This section determines the biaxial strain in the (001) plane for which the volume per atom of YSc2InN4 (I-4m2) is 12.574 Å³ within 0.020 Å³. All runs use PBEsol in Quantum ESPRESSO. Runs are available at -0.75, 0, +0.75 and +1.5 % and at no intermediate or further settings.

Starting at 0 %, the calculated value is 12.334 Å³. It is known that stretching a crystal usually gives it more volume. With the current value too low, this points to +0.75 % as the next setting. The run gave 12.459 Å³.

Drawing a straight line through the last two points puts the target near +1.44 %. The run at +1.5 %, the nearest available setting, gives 12.586 Å³. The result is within the tolerance, which ends the search. In total, three runs were needed.